Here we search for the biaxial strain in the (001) plane that gives ZrTiO4 (I-4m2) a volume per atom of 13.13 Å³, within 0.02 Å³, using rigid-ion Morse in LAMMPS. Keep in mind that runs can be done at -1.6, -0.8, 0, +0.8 and +1.6 % and nowhere in between.

Start with 0 %: the result is 12.91 Å³. Because stretching a crystal usually gives it more volume, a value that is too low points to +0.8 %. That run gives 13.02 Å³.

Draw a straight line through the last two results: it hits the target near +1.60 %. The nearest setting we can use is +1.6 %, and it gives 13.14 Å³. So the answer is +1.6 %, where the result is 13.14 Å³. That took three runs.